Which of the crystals of space group I-4 has the lattice thermal conductivity at 300 K we want

The task is to find, among 12 crystals of space group I-4, one with a lattice thermal conductivity at 300 K of 4 W/(m K), give or take 1 W/(m K). Candidates are calculated one by one with r2SCAN in the unnamed code. Each candidate comes with a known mean atomic mass, listed here:

| candidate | mean atomic mass (u) |
|---|---|
| ZnCu2PbSe4 | 89.4 |
| Zn2SiGeAs4 | 66.4 |
| Cd2GeSnAs4 | 89.5 |
| Al2CuAgTe4 | 92.0 |
| ZnAg2GeTe4 | 108.0 |
| ZnAu2GeTe4 | 130.3 |
| GaCuHg2Se4 | 106.3 |
| Zr2SiGeO8 | 34.3 |
| ZnCu2GeTe4 | 96.9 |
| Zn2GeSnAs4 | 77.7 |
| Cu2ZnSnSe4 | 78.4 |
| Cu2ZnSnS4 | 54.9 |

For crystals of space group I-4, past results indicate that the mean atomic mass and the lattice thermal conductivity at 300 K tend to move in opposite directions. A higher mean atomic mass therefore points to a lower lattice thermal conductivity at 300 K, which informs the next choice.

The search opens with Zn2GeSnAs4, and the result is 16 W/(m K). To bring the value down, the next choice has a higher mean atomic mass: ZnAu2GeTe4, at 130.3 u, giving 0 W/(m K). Joining the last two results with a straight line gives a mean atomic mass of about 117.2 u for the target, and among the remaining crystals ZnAg2GeTe4 (108.0 u) lies nearest. Its result is 2 W/(m K). From the last two results, the linear estimate is a mean atomic mass of about 85.7 u. ZnCu2PbSe4 comes nearest among those not yet tried, with 89.4 u, and gives 5 W/(m K). This crystal is the one the search set out to find.